Runs with PBE in VASP are used to pin down the biaxial strain in the (0001) plane at which the mean nearest-neighbour distance of ZnS (P6_3mc) equals 2.338 Å, to within 0.003 Å. We can run at -4.5, -3, -1.5 and 0 % and at no other settings.

Starting at 0 %, the result is 2.358 Å.

Because stretching a crystal usually moves its atoms apart, and the current value is too high, -1.5 % is the setting to try next. It gives 2.338 Å. That is near enough to 2.338 Å. Search finished after two runs.